# Finding the strain along [0001] under uniaxial stress that sets the Fermi velocity of CuSn (NiAs type)

Target: a Fermi velocity of 12.083 ×10⁵ m/s for CuSn (NiAs type), within 0.010 ×10⁵ m/s. Setting: strain along [0001] under uniaxial stress. Method: LDA in SIESTA. Calculations are available only at -4.5, -3, -1.5 and 0 %.

The first run, at 0 %, gives 11.972 ×10⁵ m/s.

The search began at an end of the available settings. That result falls short of the target. The next candidate is -1.5 %, on the only side left. It yields 12.076 ×10⁵ m/s. This value is close enough to 12.083 ×10⁵ m/s. The search is complete after two runs.